### Volume per atom of crystals of space group Pnma: selection of a candidate

The volume per atom of 13 crystals of space group Pnma is calculated one candidate after another with PET-OMAD-S in UPET, until one is within 0.20 Å³ of 15.78 Å³. Each candidate is listed below with its known mean atomic mass.

```
candidate  mean atomic mass (u)
HfWSi                     130.1
GaIr                      131.0
GaAu                      133.3
NiSi                       43.4
SrCO3                      29.5
TaSi                      104.5
PdGe                       89.5
CaCO3                      20.0
RuGe                       86.8
InF3                       43.0
HfNiSi                     88.4
BaCO3                      39.5
PbF2                       81.7
```

Earlier results for crystals of space group Pnma show that those with a higher mean atomic mass mostly have a larger volume per atom. This was used to guide the choice.

The first candidate is CaCO3, with a volume per atom of 12.30 Å³. The result is too low, so a crystal with a higher mean atomic mass is chosen next: PdGe, with 89.5 u. It gives 15.81 Å³. The search ends here, as this crystal fits the target. In total, two runs were made.